For Ta2ZnO6 (P4_2/mnm), the biaxial strain in the (100) plane was sought at which the density equalled 8.354 g/cm³ to within 0.005 g/cm³. The density was calculated with PBEsol using VASP. Runs were possible only at the following settings: 0, +0.5, +1 and +1.5 %.

The initial setting was 0 %, for which 8.414 g/cm³ was obtained. The current value was too high, and because stretching a crystal usually lowers its density, the search turned to the side this implied. At +1 % the result was 8.352 g/cm³. This met the target of 8.354 g/cm³ within the tolerance, and no further runs were made. Interpolation between the runs indicated that exactly 8.354 g/cm³ would be reached at about +0.968 %.